### Target volume per atom for ZnAl2O4 (spinel): search over the biaxial strain in the (001) plane

At which biaxial strain in the (001) plane does the volume per atom of ZnAl2O4 (spinel) reach 9.65 Å³, within 0.02 Å³? We answer this with SevenNet-0 calculations in SevenNet. Only the settings -2.4, -1.2, 0, +1.2 and +2.4 % can be used.

A first calculation at +2.4 % yields 9.97 Å³. So far the value is too high. We know that stretching a crystal usually gives it more volume. The search therefore moves to +1.2 % and obtains 9.87 Å³. A straight line through the last two runs reaches the target at about -1.4 %. The nearest available setting is -1.2 %. It gives 9.66 Å³. This value is within the tolerance of the target. The search took three runs in total.